Target: transverse speed of sound equal to 2.852 km/s within 0.070 km/s, among 11 crystals that contain niobium. Method PET-OMat-S, code UPET 0.3.1, one candidate per run. For reference, here is the mean nearest-neighbour distance of every candidate, taken from earlier calculations:

| candidate | structure | mean nearest-neighbour distance (Å) |
|---|---|---|
| TaNb2W3 | C2/m | 2.7661 |
| TiNbSi3Ge | C2 | 2.5708 |
| NbWMo2 | Cmmm | 2.7396 |
| NbRuN | P4/nmm | 2.1149 |
| Li8NbO6 | R-3 | 1.9395 |
| Nb6W | Fmmm | 2.8134 |
| NbSiAs | P4/nmm | 2.6252 |
| NbVW2Si4Ge4 | Pmmm | 2.6484 |
| HfNbN2 | P-3m1 | 2.2363 |
| Nb2PtIrW4 | Pm | 2.6012 |
| Ta3NbCo8 | R3m | 2.5055 |

Earlier results for crystals that contain niobium show that those with a larger mean nearest-neighbour distance mostly have a lower transverse speed of sound. That guides the choice here.

NbVW2Si4Ge4 first: 3.834 km/s.

Too high, so next a crystal with a larger mean nearest-neighbour distance: Nb6W (2.8134 Å), which gives 1.578 km/s.

A straight line through the last two results puts the target at a mean nearest-neighbour distance of about 2.7202 Å. The closest remaining candidate is NbWMo2 (2.7396 Å), which gives 2.866 km/s.

This crystal meets the target within the tolerance. Total: three runs.